Which of these 10 crystals that contain silicon has a band gap of 4.459 eV, within 0.100 eV? We calculate the band gap one candidate at a time with HSE06@PBE in GPAW. The crystal structures were relaxed beforehand with PBEsol.

Each candidate's mean atomic mass is known in advance, and the list is below.

```
candidate   structure  mean atomic mass (u)
Si7Ge            Pmm2                    34
Mg2SiSnN4       I-42m                    31
Cs2SiAsP         Ima2                    80
Si2GeC     I2_12_12_1                    35
HfSiGe4N8         R3m                    44
SnSiO4           Imm2                    35
SrSi6N8          Imm2                    25
HfSiGeN4           Cc                    48
Mg4SiSnO8       F-43m                    27
Si3GeO8          Pmmm                    24
```

Earlier results for crystals that contain silicon show that those with a higher mean atomic mass mostly have a smaller band gap. We use this to guide the choice.

1. We began with HfSiGe4N8, whose band gap comes out at 3.131 eV.
2. Since we fell short, the next candidate is Mg2SiSnN4, whose mean atomic mass is lower at 31 u. It comes out at 2.643 eV.
3. Contrary to the rule of thumb, Mg2SiSnN4 took us further from the target. Clearly the mean atomic mass doesn't decide everything, and the search goes on. To bring the value up to the target, we chose a crystal with a lower mean atomic mass, namely SrSi6N8 at 25 u. The result is 4.490 eV.

This is the one we were looking for, found after three runs.